This search looks among 11 crystals that contain magnesium for one with a band gap of 4.316 eV, within 0.200 eV. Candidates are calculated one by one with PBE in VASP.

The table below shows the mean nearest-neighbour distance for each candidate. The values come from earlier calculations.

```
candidate     structure  mean nearest-neighbour distance (Å)
Ba3MgNb2O9        P-3m1                                 2.18
Mg3ZnS4           P-43m                                 2.41
MgGeP2            I-42d                                 2.40
MgSbF5           P2_1/c                                 2.01
BaMgBO3F            P-6                                 1.78
MgGeAsN            P3m1                                 2.08
Mg4Zr2SiSnN8         P1                                 1.98
Mg10GeBi             C2                                 3.09
MgZnGeO4           Imma                                 1.89
Mg3ZnSe2S2       I4/mmm                                 2.66
Mg2Zn3CdO6           Pm                                 2.15
```

We choose candidates using a trend in earlier results for crystals that contain magnesium. In these, the band gap is mostly smaller when the mean nearest-neighbour distance is larger.

For Mg3ZnSe2S2, the first candidate, the calculated band gap is 0.167 eV. Too low. A crystal with a smaller mean nearest-neighbour distance is next. BaMgBO3F has 1.78 Å and gives 4.181 eV. This crystal is the one we looked for. The search ends here.